# Searching films that contain barium for a target electron affinity

This page follows a search among 8 films that contain barium for an electron affinity of 1.30 eV, within 0.05 eV. Each candidate gets its own LAK calculation in VASP 6.6.1. The crystal structures used here are relaxed beforehand with r2SCAN.

The table below lists the band gap of each candidate from earlier calculations.

| candidate | crystal structure | film | band gap (eV) |
|---|---|---|---|
| Ba2TlPCl2(11-20) | P-6m2 | 8.9 Å | 0.642 |
| Ba2YNbO6(110) | Fm-3m | 9.0 Å | 2.496 |
| BaCSNCl(010) | P2_1/m | 7.0 Å | 4.420 |
| BaO2(001) | I4/mmm | 13.5 Å | 2.927 |
| BaCl2(001) | Pnma | 9.4 Å | 6.003 |
| BaCd2P2(10-11) | P-3m1 | 3.4 Å | 1.613 |
| BaGeO3(001) | P2_12_12_1 | 19.3 Å | 4.035 |
| BaSrTe2(001) | – | 13 Å, Ba at the surface | 2.059 |

Among films that contain barium, a larger band gap mostly goes with a smaller electron affinity, according to earlier results. This guides which candidate we try. For BaSrTe2(001), the first candidate, we get 2.17 eV. This is too high, so we move to a crystal with a larger band gap: BaCSNCl(010), with 4.420 eV. It gives 1.29 eV. So this crystal is the one we look for, found after two runs.